A target mean nearest-neighbour distance among crystals of the WC type

To find which of 13 crystals of the WC type has a mean nearest-neighbour distance of 2.459 Å within 0.020 Å, we run RPBE calculations in SIESTA, one candidate at a time.

We already know the mean atomic mass of each candidate, collected in the table below.

| candidate | mean atomic mass (u) |
|---|---|
| ZrC | 51.62 |
| HfN | 96.25 |
| TaP | 105.96 |
| MoC | 53.98 |
| AlCu | 45.26 |
| WC | 97.93 |
| AgIr | 150.05 |
| InAg | 111.34 |
| MoP | 63.46 |
| NbN | 53.46 |
| AlN | 20.49 |
| WP | 107.41 |
| AgRu | 104.47 |

Looking at earlier results for crystals of the WC type, a higher mean atomic mass usually comes with a larger mean nearest-neighbour distance. The search makes use of this.

Our first calculation, for AgRu, yields 2.779 Å.

The last result is too high, which points to a crystal with a lower mean atomic mass. For MoP, with 63.46 u, we get 2.473 Å.

This crystal fits the target of 2.459 Å, which ends the search.